Thickness of a film with (110) faces required for a target minimum direct gap in Rb2IBr (P4/mmm)

This search determines the thickness of a film with (110) faces that gives Rb2IBr (P4/mmm) a minimum direct gap of 4.125 eV within 0.006 eV. Each run is a PBEsol calculation in GPAW. Results can be obtained for 7.1, 10.6, 14.2 and 17.7 Å, and for no setting in between or beyond.

Starting at 17.7 Å, the result is 3.994 eV. Starting from an extreme setting gave a value that is too low. That leaves settings on one side only, and the next run, with 14.2 Å, gives 4.019 eV. The previous step did not go far enough, so 10.6 Å is tried next, with the result 4.038 eV. Continuing in the same direction, the next run is at 7.1 Å and yields 4.122 eV. The result lies close enough to the target of 4.125 eV, so no further run is needed.